For TaC (rock salt), which biaxial strain in the (001) plane brings the mean nearest-neighbour distance to 2.2201 Å? We accept a result within 0.0030 Å. Calculations are done with PBE, using VASP 6.6.1. The available settings are -2.4, -1.6, -0.8 and 0 %. No other values can be run.

The first run is at 0 %. It gives 2.2394 Å. The current result is too high. We know that stretching a crystal usually moves its atoms apart. So we move to −0.8 %. The result there is 2.2215 Å. This is within the tolerance. The search ends after two runs.